### Pressure as a control on the volume per atom of TaPtSe4 (P2/m)

This section traces a search for the pressure at which the volume per atom of TaPtSe4 (P2/m) equals 21.987 Å³, within 0.050 Å³, based on rev-vdW-DF2 calculations performed in VASP. It should be kept in mind that the calculations were restricted to 0, 0.5, 1 and 2 GPa.

The search opens with a run at 0 GPa, which gives 22.575 Å³. The current value is too high, and the physics offers a clear guide here: pressure lowers the volume per atom. Following this, the search turns to 0.5 GPa, where the value is 22.237 Å³. From a linear estimate based on the last two runs, the target should lie near 0.87 GPa. A run at the nearest available setting, 1 GPa, gives 21.953 Å³. The value falls within the tolerance, and the search stops here, having used three runs.